## Which of the crystals of 5 elements had the mean nearest-neighbour distance we wanted

The search ran over 11 crystals of 5 elements, looking for a mean nearest-neighbour distance of 2.4710 Å within 0.0300 Å. Candidates were calculated one after another with MACE-MPA-0 in MACE 0.3.16. This was the mean atomic mass we already knew for each candidate:

| candidate | structure | mean atomic mass (u) |
|---|---|---|
| SrCaHfNbO6 | I-4 | 50 |
| ZnCd3Te2SeS | Pmm2 | 96 |
| KBaHfNbO6 | F-43m | 54 |
| SrYTaZnO6 | F-43m | 52 |
| Ba2Ca2Hf3TiO12 | P-4 | 57 |
| AlGa3InAs4P | Cm | 68 |
| Na12CuAgHg2O8 | Amm2 | 41 |
| HfNbSiGeO8 | I-4m2 | 42 |
| SrZrHfPbO6 | I-4 | 66 |
| Al3GaGeSb2Te | Cm | 74 |
| ZnAgP2HO7 | P-1 | 29 |

For crystals of 5 elements, earlier results suggested that when the mean atomic mass was higher, the mean nearest-neighbour distance was mostly larger too. That steered the choice.

1. The first candidate was ZnCd3Te2SeS, and its mean nearest-neighbour distance came out as 2.6096 Å.
2. That was too high, so the next crystal had a lower mean atomic mass. It was Al3GaGeSb2Te, with 74 u, and it gave 2.5612 Å.
3. From the last two results, a straight line gave about 33 u as the mean atomic mass to aim for. Among the remaining crystals ZnAgP2HO7 was closest, at 29 u, and it gave 1.5575 Å.
4. The linear estimate from the last two results gave a mean atomic mass of about 70 u for the target. Nearest among the rest was AlGa3InAs4P, at 68 u, with a result of 2.4634 Å.

That matched the target of 2.4710 Å, and the search ended after four runs.